The aim is to find which of 13 crystals of space group C2/m has a formation energy of -0.7014 eV/atom, to within 0.0900 eV/atom. The formation energy is calculated for one candidate at a time with PBEsol in SIESTA.

Known values of mean atomic mass for the candidates are as follows.

```
candidate   mean atomic mass (u)
FeAgO2                      48.9
Al5Ni3Cu2                   43.8
La2Si2O7                    40.5
Rh3Te4                     117.0
SrHfNi4Si4                  61.3
Hf4Al6AgAu                  98.4
In2Ge2O7                    44.3
GaPb                       138.5
NbV2Te6                    106.7
HfGe3O8                     43.7
InCu2                       80.6
Zr4Nb3N7                    53.0
ZrTiH4                      23.9
```

Among crystals of space group C2/m, a higher mean atomic mass has mostly gone with a higher formation energy in earlier results. The search uses this to pick the next candidate.

1. The first candidate is InCu2, with a formation energy of 0.0834 eV/atom.
2. Too high, so Zr4Nb3N7 is chosen next for its lower mean atomic mass of 53.0 u. Its result is -1.8425 eV/atom.
3. A straight line through the last two results puts the target at a mean atomic mass of about 69.4 u. Of the candidates left, SrHfNi4Si4 comes nearest (61.3 u), and it gives -0.6841 eV/atom.

This crystal is therefore the one that was looked for, and no further candidates need checking.